## Search for a given minimum optical phonon frequency among crystals of space group Cm

Among 9 crystals of space group Cm, one is sought whose minimum optical phonon frequency equals 91.27 cm⁻¹, to within 0.70 cm⁻¹. Candidates are calculated one after another with Stillinger-Weber, using LAMMPS 22 Jul 2025.

For each candidate the mean nearest-neighbour distance is known from prior calculations, as set out below.

```
candidate    mean nearest-neighbour distance (Å)
Cd7HgSe2S6                                2.5363
Zn3HgSe4                                  2.4732
ZnCdHg4S6                                 2.4567
Zn3TeSeS                                  2.4339
Cd3Hg3Se2S4                               2.5447
ZnCdHg4Se6                                2.5574
ZnCd2Hg3Te6                               2.7354
Cd7HgTe8                                  2.8026
ZnCdHg4Te6                                2.7340
```

Earlier results for crystals of space group Cm show that those with a larger mean nearest-neighbour distance mostly have a lower minimum optical phonon frequency, and this tendency guides the choice of candidates.

The search begins with Cd7HgTe8, for which the calculation gives 49.07 cm⁻¹. Because this value is below the target, the next calculation concerns Zn3TeSeS, whose mean nearest-neighbour distance is smaller, at 2.4339 Å. It returns 91.41 cm⁻¹. With this value the search is complete, as this crystal meets the requirement.